I want the biaxial strain in the (001) plane at which the mean nearest-neighbour distance of ZrO2 (P4_2/nmc) reaches 2.0653 Å, within 0.0020 Å. I calculate it with vdW-DF-cx in SIESTA. I have no settings other than -2, -1, 0, +1 and +2 % to work with.

Starting point 0 %. Result: 2.0858 Å. Current result: too high. Because stretching a crystal usually moves its atoms apart, the next setting is -1 %. It gives 2.0763 Å.

Drawing a straight line through the last two results, I expect the target at about -2.2 %. At -2 %, the nearest setting, the result is 2.0662 Å. This is close enough to 2.0653 Å. The search ends after three runs.